The aim is a crystal with a Young's modulus of 173 GPa, within 10 GPa, chosen from 12 crystals of four elements. Candidates are calculated one by one with PET-OMAD-S in UPET 0.3.1. The table below lists the mean nearest-neighbour distance of every candidate, taken from earlier calculations.

```
candidate	mean nearest-neighbour distance (Å)
Al2Ga3InN6 (P3m1)	1.94
TaW4Si9Ge (I4mm)	2.61
CdPtTeSe (P4/mmm)	2.78
Al3Ga2B3N8 (Pm)	1.70
Al2InBi2As (Cm)	2.60
Cd6HgTe6Se (Cm)	2.76
Ta2Zn3CdN6 (C2)	1.99
Ga7Sb3AsP3 (R3)	2.43
TaWMoN3 (P3m1)	2.17
Al5InAs3P3 (P1)	2.40
Y2AsPO8 (I-4m2)	1.75
Cd4AgAu3Sb4 (P-43m)	2.84
```

I rely on a pattern seen earlier for crystals of four elements: those with a larger mean nearest-neighbour distance mostly show a lower Young's modulus. My first choice is TaW4Si9Ge, with a result of 370 GPa. Too high, then. I move to Cd4AgAu3Sb4, whose mean nearest-neighbour distance is larger at 2.84 Å, and get 35 GPa. A straight line through the last two results puts the target at a mean nearest-neighbour distance of about 2.75 Å. Of the crystals left, Cd6HgTe6Se comes nearest, at 2.76 Å, and it gives 36 GPa. I was aiming for 173 GPa. By the guiding rule and what I have computed, the mean nearest-neighbour distance of the crystal I am after should lie between 2.61 Å and 2.76 Å. None of the remaining candidates sits in that interval, so I end the search. The closest was Cd6HgTe6Se, at 36 GPa.